To settle which strain along [0001] under uniaxial stress yields a Fermi velocity of 3.154 ×10⁵ m/s for ZrMoCN (P3m1), within 0.020 ×10⁵ m/s, a series of LDA calculations was run in CP2K. Runs are available at -3, -1.5, 0, +1.5 and +3 % and at no other settings.

The search begins at 0 %, where the result is 3.339 ×10⁵ m/s.

The result lies above the target. To find out which way to go, a second run is made at +1.5 %, and it gives 3.394 ×10⁵ m/s.

The result moved the wrong way, and a run on the other side at -1.5 % gives 3.245 ×10⁵ m/s.

Fitting a straight line to the last two points puts the target near -3.3 %. At -3 %, the nearest setting available, the result is 3.140 ×10⁵ m/s.

The result sits close enough to the target to count as a hit, and the search finishes after four runs.